Goal: find the thickness of a film with (010) faces that gives TiNi2Pt2Mo (Cm) a mean nearest-neighbour distance of 2.554 Å, to within 0.002 Å. Each run is a MACE-MPA-0 calculation in MACE 0.3.16. We can only run the calculations at 4.1, 5.5, 6.8 and 8.2 Å.

First run: 5.5 Å, giving 2.506 Å. That is too low. We need a second point to see the trend and choose 8.2 Å. The result is 2.553 Å. This lies within the tolerance of the target. The search took two runs.